Target: a lattice parameter a of 2.5368 Å, within 0.0400 Å. Candidates: 9 crystals with the wurtzite structure. Method: rVV10 in VASP, one candidate per run.

For guidance, the mean atomic mass of each candidate is given here.

```
candidate  mean atomic mass (u)
GaP                          50
ZnS                          49
PtSi                        112
AlN                          20
BN                           12
GeSe                         76
AlP                          29
InP                          73
BP                           21
```

For crystals with the wurtzite structure, earlier results show mean atomic mass and lattice parameter a mostly rising together. A higher mean atomic mass therefore points to a larger lattice parameter a.

First calculated is ZnS: 3.8529 Å. This is too high, so the next candidate has a lower mean atomic mass: BN, at 12 u. It gives 2.5627 Å. This crystal fits the target, and no further candidates are needed.